Our question is this: which share of Se replaced by S brings the film height of GeSb2Te3Se (single layer) to 10.472 Å, to within 0.010 Å? To find out, we run calculations with PBEsol in GPAW. We can only run the calculations at the following settings: 0, 33.3, 66.7 and 100 %. Values in between are not available.

At 33.3 %, the first calculation gives 10.577 Å.

This value is above the target. With only one run, we cannot yet tell which direction helps, so we try 66.7 % next and get 10.508 Å.

Since the last step helped but fell short, the next run goes further, to 100 %. It gives 10.438 Å.

No setting hits the target of 10.472 Å. It falls between the results for 66.7 % and 100 %, which sit next to each other, yet both miss by more than the tolerance. The nearest result comes from 100 %: 10.438 Å. Drawing a straight line between the two gives an estimate of about 84 %.